CoRh2O4 (spinel): biaxial strain in the (001) plane required for a target in-plane stress

The biaxial strain in the (001) plane is sought at which CoRh2O4 (spinel) has an in-plane stress of −3.522 GPa, within 0.400 GPa, using calculations with MACE-MPA-0 in MACE. No settings other than -2, -1, +1 and +2 % were accessible to the calculations.

Starting at −1 %, the result is −1.738 GPa. The value so far is too high. Since more stretching needs more tensile stress, the next setting is −2 %, which gives −3.576 GPa.

The search thus ends after two runs, the target of −3.522 GPa being met within the tolerance. By interpolation between the runs, the setting for exactly −3.522 GPa is about −1.97 %.